We wanted to find the biaxial strain in the (001) plane at which BaHf2PbO6 (P4/mmm) had an in-plane stress of -4.56 GPa, give or take 0.60 GPa. For that we ran SevenNet-0 in SevenNet. Only the settings -1.6, -0.8, +0.8 and +1.6 % are admissible for the calculations.

The first run, at -1.6 %, gave -5.99 GPa.

At this point the value was too low. We knew that more stretching needs more tensile stress, so we moved to +0.8 %, which gave 2.69 GPa.

The target lay between the results at -1.6 % and +0.8 %, so the next run was at -0.8 %, between the two. It gave -2.88 GPa.

We ran out of settings without a match. The neighbouring settings -1.6 % and -0.8 % bracketed -4.56 GPa, yet both results missed the tolerance. Of the two, -1.6 % came closest, at -5.99 GPa. Drawing a straight line between them put the target at roughly -1.23 %.